Among 11 crystals of space group R32 that contain selenium, we seek one whose formation energy is -0.3549 eV/atom, to within 0.0200 eV/atom. Each candidate is calculated in turn with MACE-MPA-0, using MACE. The volume per atom of each candidate is known from earlier calculations and is listed in the following table.

| candidate | volume per atom (Å³) |
|---|---|
| Mn6TeSe5 | 20.69 |
| Sc2PbB2Se7 | 34.64 |
| Pt6TeSe5 | 20.07 |
| KLiNb2Se6 | 25.09 |
| SrGeSe3 | 28.31 |
| AlInSe3 | 23.65 |
| Pd3Se2 | 19.44 |
| SrAl2B2Se7 | 31.42 |
| Zn6TeSe5 | 20.26 |
| GaInSe3 | 24.32 |
| AlGaSe3 | 21.55 |

Earlier results for crystals of space group R32 that contain selenium show that those with a larger volume per atom mostly have a lower formation energy. This guides the choice of the next candidate.

1. The first calculation, for AlGaSe3, yields a formation energy of -0.5708 eV/atom.
2. The result falls short of the target. We therefore turn to Pd3Se2, whose volume per atom is smaller at 19.44 Å³, and obtain -0.2516 eV/atom.
3. A linear estimate from the last two results places the target near a volume per atom of 20.12 Å³. The closest remaining candidate is Pt6TeSe5, with 20.07 Å³. It yields -0.1069 eV/atom.
4. The result for Pt6TeSe5 has moved away from the target, contrary to the rule of thumb. Evidently the volume per atom is not all that determines the outcome. The search continues. As the result is too high, we proceed to Mn6TeSe5, whose volume per atom of 20.69 Å³ is larger. The calculation gives -0.3512 eV/atom.

This meets the requirement, and the search is complete after four runs.